Calculations with MEAM in LAMMPS were used to determine the biaxial strain in the (0001) plane at which the volume per atom of Co3Cu4 (R-3m) reaches 11.86 Å³, within 0.02 Å³. No settings other than 0, +1, +2 and +3 % were considered in the calculations.

At 0 %, the first run yields 11.63 Å³.

The next run used +2 %, which gave 11.86 Å³. This setting was chosen on the side indicated by physics, since stretching a crystal usually gives it more volume and the preceding value was too low. The deviation from the target is within the tolerance. The search was therefore closed.